Search among crystals that contain chlorine for a target band gap

The aim was to find which of 12 crystals that contain chlorine had a band gap of 5.102 eV, within 0.200 eV. The band gap was calculated with PBEsol in Quantum ESPRESSO 7.5 for one candidate at a time. For each candidate, the formation energy obtained in earlier calculations is listed in the table that follows.

| candidate | formation energy (eV/atom) |
|---|---|
| Cs4NbGaCl12 (R-3m) | -1.68 |
| La2CCl (R-3m) | -1.08 |
| Na2PClO8 (P3) | -1.05 |
| Cs4N3Cl3 (Cm) | -0.93 |
| CsRbICl (P4mm) | -1.81 |
| YCl3 (P6_3/m) | -2.37 |
| Cs2AlInCl6 (Fm-3m) | -1.67 |
| Cs3NaIBrCl2 (P4/mmm) | -1.76 |
| Sr2BN2Cl (R-3m) | -1.55 |
| K4Na2MnCl8 (I4/mmm) | -1.76 |
| LiGaPdCl6 (P-31c) | -0.97 |
| SrCl2 (I4_1/amd) | -2.51 |

The choice of candidates was guided by earlier results for crystals that contain chlorine, in which the band gap was mostly smaller where the formation energy was higher.

Starting with Cs3NaIBrCl2, the calculation gave 3.587 eV.

To raise the result, a candidate with a lower formation energy was selected, namely YCl3 (-2.37 eV/atom). It gave 3.982 eV.

As the value fell short of the target, the next candidate was SrCl2, whose formation energy was lower at -2.51 eV/atom. The result was 5.511 eV.

The search, which comprised three runs in total, did not produce the wanted crystal. Its guiding rule and the results obtained up to that point required a formation energy from -2.51 eV/atom to -2.37 eV/atom, and no remaining candidate met this condition. The nearest result, 5.511 eV, belonged to SrCl2.